The aim was to find the biaxial strain in the (0001) plane for which the density of Si3Sn5 (P3m1) equals 4.88 g/cm³ within 0.01 g/cm³. All runs used PBEsol in GPAW. Calculations are available only at the following settings: -1.5, -0.75, 0, +0.75 and +1.5 %.

An initial calculation at 0 % yields 4.93 g/cm³. It is known that stretching a crystal usually lowers its density. As the value so far was too high, the search moved to +0.75 %, where the result was 4.88 g/cm³. The result is within the tolerance, so no further runs were required.